**Finding the share of Ge replaced by C that gives Si2GeSn (Cm) a chosen volume per atom**

For Si2GeSn (Cm), the task is to find the share of Ge replaced by C at which the volume per atom equals 17.229 Å³ to within 0.300 Å³. The runs below are r2SCAN calculations done in VASP. The set of allowed settings is limited to 0, 33.3, 66.7 and 100 %.

We start at 0 %. This gives 23.938 Å³.

The first run was made at an extreme setting, and the result was above the target. This leaves settings on one side only. We therefore try 33.3 % next and obtain 21.786 Å³.

The last step went the right way but not far enough. The next run goes further, to 100 %, and gives 17.303 Å³.

Since this is close enough to 17.229 Å³, the search is complete.